Finding the biaxial strain in the (11-20) plane that gives GeSiC2 (P3m1) the wanted mean nearest-neighbour distance

Task: find the biaxial strain in the (11-20) plane at which the mean nearest-neighbour distance of GeSiC2 (P3m1) reaches 1.909 Å, within 0.002 Å. We answer this with PBEsol calculations in the unnamed plane-wave code. Only the settings 0, +1.2, +2.4 and +3.6 % can be used for the runs.

We start at +1.2 %. The result is 1.922 Å.

With 0 % we get 1.909 Å. We chose this setting because the last value was too high and stretching a crystal usually moves its atoms apart. That meets the target of 1.909 Å. No more runs are needed.